Calculations with vdW-DF2 in SIESTA, one candidate at a time, are used to find which of 15 crystals that contain oxygen has a density of 6.53 g/cm³, within 0.10 g/cm³. The table below lists the candidates with their mean atomic mass, which is already known.

```
candidate     structure  mean atomic mass (u)
La2LuScO6          P3m1                 59.37
SnSiO4           C222_1                 35.13
TiIrO4            I-4m2                 50.68
K2O        antifluorite                 31.40
LiNbO3              R3c                 29.57
Hf3TiO8            C2/m                 59.28
ZnSiO3             C2/m                 28.29
In2Si2O7           C2/m                 36.16
Al2O3              C2/m                 20.39
ScTaSi2O8         I-4m2                 34.17
WSiO5              I4mm                 41.70
AlInO3              R3m                 37.96
NiO2              P-3m1                 30.23
Zn2P2O7            C2/m                 27.70
FeO2              Fd-3m                 29.28
```

For crystals that contain oxygen, earlier results suggest that the density tends to be higher when the mean atomic mass is higher. We let this guide the search.

The first candidate is In2Si2O7, and its density comes out as 4.61 g/cm³. The result is below the target. The next candidate should have a higher mean atomic mass, so we take TiIrO4 (50.68 u) and obtain 6.51 g/cm³. Since this crystal meets the target, the search is finished after two runs.